Target: a maximum zone-centre phonon frequency without LO shift of 233.2 cm⁻¹ (within 2.0 cm⁻¹) for AlInPt (half-Heusler). The biaxial strain in the (001) plane is varied and each setting is calculated with PBEsol in GPAW. The answer is limited to the computed settings, which are 0, +1.2, +2.4 and +3.6 %.

A first calculation at 0 % yields 221.9 cm⁻¹.

A value below the target at the end of the range leaves only one direction open. The run with +1.2 % comes next and gives 229.9 cm⁻¹.

The change was in the right direction but too small. A run further on, at +2.4 %, gives 238.6 cm⁻¹.

No available setting meets the target. The neighbouring settings +1.2 % and +2.4 % bracket 233.2 cm⁻¹, yet both results fall outside the tolerance. Setting +1.2 % comes closest with 229.9 cm⁻¹, and linear interpolation places the target near +1.7 %.

The table below gives every run in the order it was made.

| strain (%) | max. phonon at Γ, no LO shift (cm⁻¹) |
|---|---|
| 0 | 221.9 |
| 1.2 | 229.9 |
| 2.4 | 238.6 |